Of 9 crystals of 5 elements, one is sought whose band gap is 1.99 eV, within 0.08 eV. Runs use HSE06 in VASP, one candidate after another.

Below are the candidates and their already known mean atomic mass.

```
candidate            mean atomic mass (u)
Na2CdSnSe3S (Cm)                    68.26
CuAgHgSiTe4 (I-4)                  113.81
Ag2HgSnTe3S (Cc)                   118.74
Al3GaTe2Se2S2 (P1)                  62.79
Au2HgSiTe3S (Cm)                   129.68
Sr2MgCd3Bi2Sb2 (Cm)                119.83
Al2GaCd3As3Se3 (Cm)                 76.88
Cu2GePbSe2S2 (C2)                   78.62
YScAlInN4 (P2/m)                    41.46
```

Earlier results for crystals of 5 elements show that those with a higher mean atomic mass mostly have a smaller band gap. This guides the choice here, though the rule is drawn from crystals of 5 elements only.

The first candidate is Sr2MgCd3Bi2Sb2, with a band gap of 0.57 eV. Below the target, so the search moves to a lower mean atomic mass. Na2CdSnSe3S, with 68.26 u, gives 1.93 eV. This is the crystal in question, and the search ends.